Using PET-OMAD-S in UPET 0.3.1, we search for the strain along [0001] under uniaxial stress at which the volume per atom of Ga4As3P (R3m) equals 21.82 Å³ to within 0.03 Å³. The only settings at which we can run the calculation are -4.5, -3, -1.5 and 0 %.

The search opens with a run at -4.5 %, which gives 21.45 Å³.

We know that stretching a crystal usually gives it more volume. With the current value too low, this points us toward -3 %, and the run there gives 21.64 Å³.

A straight line through the last two runs reaches the target at about -1.6 %. The nearest available setting is -1.5 %, which gives 21.83 Å³.

Since this is within the tolerance of the target, the search ends at this point.